The task is to find, among 11 sheets that contain sulfur, one with an electron affinity of 3.93 eV to within 0.06 eV. I run rSCAN in VASP 6.6.1 for one candidate after another. For the structures, I used the result of a relaxation with PBE+D3(BJ) done before these runs. The table gives the band gap of each candidate, taken from earlier calculations.

| candidate | form | band gap (eV) |
|---|---|---|
| WS2 | single layer | 2.03 |
| WSeS | 2 layers | 1.18 |
| GaInSeS | single layer | 1.77 |
| PtSnS4 | 3 layers | 1.09 |
| ZrSnS4 | 2 layers | 0.51 |
| In2SeS | 2 layers | 1.60 |
| Sn2Se3S | single layer | 1.04 |
| Bi4Te2Se3S | 2 layers | 0.62 |
| Zr2Hf3S10 | 2 layers | 1.35 |
| MoS2 | turned 180°, S over a hollow | 1.35 |
| ZrS2 | parallel, S over S | 1.30 |

In earlier results for sheets that contain sulfur, the electron affinity mostly went down when the band gap went up. This guides the search.

The first candidate is Sn2Se3S, with an electron affinity of 5.29 eV.

The result is above the target. Next is GaInSeS, with a larger band gap of 1.77 eV, which gives 4.41 eV.

Above the target. A crystal with a larger band gap comes next, WS2 with 2.03 eV, giving 3.91 eV.

With this crystal the search is complete after three runs.